Finding the share of Sr replaced by Ba that gives Sr5CdO6 (Pmmm) a target lattice parameter b

Runs with PBE+D3 in SIESTA are used to find the share of Sr replaced by Ba at which the lattice parameter b of Sr5CdO6 (Pmmm) equals 5.2786 Å within 0.0200 Å. Calculations are available only at the following settings: 0, 40, 60, 80 and 100 %.

The search begins at 100 %, with a result of 5.4696 Å. Starting at an extreme setting gave a value above the target. The remaining candidates therefore all lie on one side, and 60 % is tried next. The result is 5.3114 Å. The last step went the right way but not far enough, so 40 % comes next. It gives 5.2664 Å. The search is complete, since the result now meets the target of 5.2786 Å within the tolerance. It used three runs. Exactly 5.2786 Å would follow at about 45.4 %, interpolated between the runs.